Question: which of 12 crystals of space group Cmmm has a density of 4.0 g/cm³, within 0.2 g/cm³? The density is calculated one candidate at a time with r2SCAN in VASP. The mean atomic mass is already known for every candidate:

```
candidate	mean atomic mass (u)
Sr3Zr2HfO9	51.19
ZrHf2NbO8	55.76
Sr3ZrTi2O9	39.59
TaVO4	49.31
ZrHfCo4Si4	61.78
MgZnO2	30.42
PtIr7	192.58
NbRuO4	43.00
ZrTi2GeO8	32.30
La4TeSO4	77.93
CrMo	73.97
BaSrZr2O6	50.34
```

The choice of candidates follows a trend seen earlier for crystals of space group Cmmm. Those with a higher mean atomic mass mostly have a higher density.

ZrTi2GeO8 is calculated first and gives 5.0 g/cm³.

Too high. MgZnO2, whose mean atomic mass is 30.42 u, is lower in mean atomic mass and gives 4.1 g/cm³.

That is within the tolerance around the target of 4.0 g/cm³, so this crystal is the answer. The search took two runs.